For AlGa5N6 (Cm), the share of N replaced by P giving a density of 5.09 g/cm³ within 0.09 g/cm³ is searched for, using PBE as implemented in CP2K 2026.2. The settings considered here are restricted to 0, 16.7, 50, 83.3 and 100 %.

At 50 %, a value of 4.48 g/cm³ is obtained.

As the value lies below the target and one run alone does not indicate the trend, 16.7 % is tried next, giving 5.07 g/cm³.

This lies within the tolerance, and the search was concluded after two runs.